This example searches 12 crystals that contain phosphorus for an effective electron mass of 0.43 mₑ, within 0.01 mₑ. Using ABINIT with PBEsol, we calculate the candidates one by one. The table below lists the minimum direct gap of each candidate, taken from earlier calculations.

```
candidate          minimum direct gap (eV)
KPH2SeO3 (Cm)                        3.934
Ca3PCl3 (Pm-3m)                      1.655
BP (wurtzite)                        2.684
Ga3AsP2 (P3m1)                       1.169
TaPb2PO6 (Amm2)                      1.707
GaIn2P3 (I-4m2)                      0.745
BaCaPI (Pmm2)                        0.986
Li3P (P6_3/mmc)                      2.052
Al6As5P (P3m1)                       1.951
Al2InAsP2 (P3m1)                     1.062
Al2Ga3InP6 (R3)                      1.283
Al2GaIn3P6 (P3m1)                    0.794
```

Earlier results for crystals that contain phosphorus show that those with a larger minimum direct gap mostly have a larger effective electron mass, and this guides the choice of candidates.

1. The first candidate is Al2GaIn3P6, with an effective electron mass of 0.13 mₑ.
2. That is too low, so the next candidate should have a larger minimum direct gap: BP, at 2.684 eV. It gives 0.34 mₑ.
3. Below the target: a larger minimum direct gap is needed, and KPH2SeO3, at 3.934 eV, gives 0.43 mₑ.

Since the result lies within the tolerance of the target, this is the crystal we were searching for.